This brief looks for the pressure at which Ga3B2SbAs3N3 (P31m) has a lattice parameter c of 5.5586 Å, to within 0.0030 Å. The calculations use r2SCAN and are run with VASP. For reference, the available settings are 0, 1.5, 3 and 4.5 GPa, and no others.

The search starts at 0 GPa, with a result of 5.6012 Å. A value that is too high calls for a change of setting, and pressure usually shortens the lattice parameters. The next choice is 1.5 GPa, with a result of 5.5785 Å. The last two points define a straight line that meets the target at about 2.8 GPa. At 3 GPa, the closest available setting, the value is 5.5573 Å. The result meets the target within the tolerance, which ends the search after three runs.